For ScInN2 (R-3m), the pressure is sought at which its density comes to 6.773 g/cm³, within 0.010 g/cm³, by means of PBEsol calculations performed with the unnamed code. Calculations are available only at 0, 2, 4 and 6 GPa, so the answer can be given only in terms of these settings.

At 0 GPa, the initial run produces 6.582 g/cm³. The value obtained so far is too low, and since pressure raises the density, the next run was placed at 2 GPa, which gave 6.649 g/cm³. A linear estimate based on the last two runs puts the target near 5.7 GPa. Since the closest setting available is 6 GPa, the run is made there, with a result of 6.775 g/cm³. The result is thus within the tolerance, which concludes the search after three runs.